**Progress report: searching crystals that contain copper for a given formation energy**

This search covers 11 crystals that contain copper. The target is a formation energy of -0.30 eV/atom, with a tolerance of 0.06 eV/atom, and I calculate the candidates singly with r2SCAN in VASP 6.6.1.

The table below gives the mean nearest-neighbour distance of each candidate, as known from earlier calculations.

| candidate | mean nearest-neighbour distance (Å) |
|---|---|
| CuAg5Sn2 (Pmm2) | 2.8898 |
| AlCu3 (Pmmn) | 2.5492 |
| ScCdCuO3 (P3m1) | 2.1737 |
| In6NiCu2Ag3Au3 (R3) | 2.6964 |
| ScCuSn (half-Heusler) | 2.6862 |
| Cu2Pt2TeS3 (I4/mmm) | 2.5095 |
| AlCuHg2Se4 (I-4) | 2.4783 |
| CaCu2Sn2 (C2/m) | 2.6719 |
| GaInCu2O4 (C2/m) | 1.9023 |
| CuAg2Sn (Pmn2_1) | 2.8274 |
| ZnCu2GeSe4 (Aem2) | 2.4023 |

Earlier results for crystals that contain copper show that those with a larger mean nearest-neighbour distance mostly have a higher formation energy, and I used this to guide my choice.

First I calculated CuAg2Sn, and the formation energy is 0.08 eV/atom. The value is above the target. I therefore chose CaCu2Sn2, with its smaller mean nearest-neighbour distance of 2.6719 Å, and got -0.34 eV/atom. This crystal meets the target of -0.30 eV/atom, and I stopped the search here.